The aim was to find the biaxial strain in the (0001) plane at which the band gap of Si3Ge3N8 (R3) reached 2.86 eV, within 0.03 eV. This was answered with PBEsol calculations in Quantum ESPRESSO. No runs were possible between or beyond the listed settings, which were -1.5, -0.75, 0, +0.75 and +1.5 %.

The run at -1.5 % came first and gave 3.20 eV. After the first run at an extreme setting gave a value that was too high, the search was limited to settings on one side. The result for -0.75 % was 3.13 eV. A linear estimate from the last two runs put the target at about +2.14 %. The run was made at +1.5 %, the nearest available, and gave 2.65 eV. The last two runs, joined by a straight line, met the target near +0.52 %. The next run used +0.75 %, as near as was available, and gave 2.85 eV. This was close enough to 2.86 eV, and the search was closed after four runs.